Calculations with LDA in SIESTA are used to find the biaxial strain in the (0001) plane at which the mean nearest-neighbour distance of BaHfN2 (R3m) comes to 2.109 Å, allowing a deviation of 0.001 Å. It should be understood that results can be obtained solely at -2.4, -1.2, 0, +1.2 and +2.4 %.

The initial run is made at 0 %. It gives 2.114 Å.

The next run uses -1.2 % and gives 2.109 Å. This setting was chosen because the value so far was too high, and stretching a crystal usually moves its atoms apart. The result is thus close enough to the target, and the search is complete after two runs.